# The biaxial strain in the (110) plane that gives Sr3ZrTi2O9 (P4/mmm) a chosen mean nearest-neighbour distance

The question here is at which biaxial strain in the (110) plane the mean nearest-neighbour distance of Sr3ZrTi2O9 (P4/mmm) reaches 2.149 Å, within 0.002 Å. It is answered with rigid-ion Morse calculations in LAMMPS 22 Jul 2025. For this question the available runs cover -1, 0, +1 and +2 % only.

The search begins at −1 %, where the result is 2.125 Å. So far the result is too low. It is known that stretching a crystal usually moves its atoms apart, so +1 % is the natural next step, and it gives 2.148 Å. This result lies within the tolerance, and the search ends.